The aim was to find the share of Cl replaced by Br at which LiCl (rock salt) has a transverse speed of sound of 3.007 km/s, to within 0.080 km/s, using PBE calculations in GPAW. Calculations are available only at 0, 25, 50, 75 and 100 %, so the answer is limited to these settings.

At 50 %, the starting point, the result is 2.534 km/s. The value is below the target, but a single run gives no direction, so we tried 100 % next and obtained 2.161 km/s. Moving the wrong way, the result called for a run on the other side, at 25 %, which yields 2.806 km/s. By a linear estimate from the last two results the target lies near 2 %, so the next run was at 0 %, the closest available, giving 3.193 km/s. None of the available settings gives a result within the tolerance of the target. The target, 3.007 km/s, sits between the results at the adjacent settings 0 % and 25 %. The closer one is 0 %, at 3.193 km/s, and linear interpolation places the target at roughly 12 %.